# A target band gap sought across crystals that contain lead

This entry documents a search among 11 crystals that contain lead for a band gap of 1.2 eV (tolerance 0.2 eV), evaluating candidates individually with r2SCAN in GPAW 26.7.0. All calculations start from structures previously relaxed with PBEsol.

The mean atomic mass, known for all candidates, is given in the table below.

| candidate | mean atomic mass (u) |
|---|---|
| BaZr2PbO6 (Pmm2) | 62.30 |
| Pb2TeSe (P4/mmm) | 155.24 |
| PbTiO3 (R3m) | 60.61 |
| CdPbS2 (R-3m) | 95.93 |
| Hg4SiPbP4 (Amm2) | 116.15 |
| SnPb2TeSe2 (Immm) | 136.44 |
| Ge3PbTe2Se2 (C2/m) | 104.78 |
| HfTiPb2O6 (I4/m) | 73.68 |
| Mg4SiPbO8 (F-43m) | 32.89 |
| BaHf2PbO6 (Amm2) | 79.75 |
| Si4Ge3Pb2C3 (Cm) | 65.06 |

Among crystals that contain lead, a higher mean atomic mass has mostly gone with a smaller band gap in earlier results, and the search uses this as a guide. The search starts with HfTiPb2O6, which gives 2.5 eV. The value is above the target. Next comes a crystal with a higher mean atomic mass: Ge3PbTe2Se2, at 104.78 u. Its result is 0.4 eV. The straight line through the two most recent results reaches the target at a mean atomic mass of about 92.93 u. CdPbS2, whose mean atomic mass of 95.93 u is nearest, yields 1.1 eV. With this result the target of 1.2 eV is met within the tolerance, and this crystal is therefore the answer.